For HfSiO4 (I4_1/amd), we look for the biaxial strain in the (001) plane that gives an in-plane stress of 1.63 GPa (within 0.40 GPa). Calculations with MACE-MPA-0 in MACE will tell us. Runs are possible at -1, -0.5, +0.5 and +1 %, and at no other setting.

The first run is at +1 %. It gives 3.55 GPa.

So far the value is too high. Since more stretching needs more tensile stress, the search moves to +0.5 %. That run gives 1.85 GPa.

That is within the tolerance, so the search ends.